Target for ZrCo2Si2 (I4/mmm): a volume per atom of 13.476 Å³, within 0.005 Å³. I vary the strain along [110] under uniaxial stress and calculate each setting with SevenNet-0 in SevenNet. Runs are possible at -2.25, -1.5, -0.75 and 0 % only, so I have to work with those points.

I start at -1.5 %, which gives 13.515 Å³.
Stretching a crystal usually gives it more volume. With the current value too high, that points me to -2.25 %, and the run there gives 13.479 Å³.
Close enough to 13.476 Å³. I stop the search after two runs.